This entry seeks the pressure at which ZrOs2 (P6_3/mmc) has a lattice parameter a of 5.191 Å. A deviation of 0.001 Å is accepted. The runs use r2SCAN in VASP 6.6.1. Runs are available only at the following settings: 0, 1.5, 3 and 4.5 GPa.

A first calculation at 0 GPa yields 5.199 Å. The result up to now is too high. The relevant fact is that pressure usually shortens the lattice parameters. This points toward 3 GPa. At 3 GPa the value is 5.183 Å. A straight line through the two latest points reaches the target at roughly 1.5 GPa. The setting 1.5 GPa comes closest. The run there gives 5.191 Å. This is close enough to the target. No further runs are needed.